Our goal: tune the strain along [111] under uniaxial stress until the volume per atom of CoSi2 (fluorite) comes to 12.405 Å³, to within 0.007 Å³. Each run is an LDA calculation done in VASP. The settings we can run are 0, +1, +2 and +3 %, and those are the only ones available to us.

First we try 0 %. The result is 12.312 Å³.
The value so far is too low. We know that stretching a crystal usually gives it more volume, so the next setting should be on the side this points to. That is +2 %, and it gives 12.409 Å³.
This is close enough to 12.405 Å³, and we can stop after two runs.